Using PBE in Quantum ESPRESSO, we look for the strain along [11-20] under uniaxial stress that brings the band gap of Al2GaInO6 (R3) to 2.73 eV, within 0.01 eV. We treat the settings as a discrete list: -3, -1.5, 0, +1.5 and +3 %. A run at any value outside this list is not possible.

Our first setting is +1.5 %. It gives 2.82 eV. Too high. With only one run we lack a direction, so we calculate at -1.5 % and find 2.93 eV. A linear estimate from the last two runs points to about +4.0 %. We run at +3 %, the closest setting we have, and get 2.73 eV. This is within the tolerance, so the search stops here.